Among 14 crystals of space group Cm, the aim is to find one whose longitudinal speed of sound is 6.934 km/s, within 0.200 km/s. Each candidate is calculated in turn with PET-OMAD-S+D3(BJ) using UPET.

The following values of volume per atom come from earlier calculations on the candidates.

| candidate | volume per atom (Å³) |
|---|---|
| ScGa2In3As6 | 25.42 |
| Sc3Al3In2N8 | 10.44 |
| Sc2AlInN4 | 10.56 |
| AlGaInAs3 | 23.73 |
| Na4VInO6 | 14.29 |
| Al5InP6 | 20.66 |
| YSc4InN6 | 11.63 |
| Ge3C5 | 10.12 |
| Na2Li2VInO6 | 13.76 |
| Al3GaIn2As3P3 | 22.53 |
| Ga5SbAs4 | 23.00 |
| AlGa3InN5 | 10.24 |
| Al5In2As6P | 23.20 |
| Y2ScAlN4 | 11.95 |

For crystals of space group Cm, earlier results suggest that the longitudinal speed of sound is mostly lower where the volume per atom is larger. The choice of candidates follows this trend.

1. The calculation for Ga5SbAs4, the first candidate, gives 4.519 km/s.
2. Too low, so Na4VInO6 is tried next, with a smaller volume per atom of 14.29 Å³. Its result is 4.770 km/s.
3. That is too low, so a crystal with a smaller volume per atom comes next: AlGa3InN5, whose volume per atom is 10.24 Å³. It gives 6.836 km/s.

That matches the target of 6.934 km/s, and the search stops with this crystal.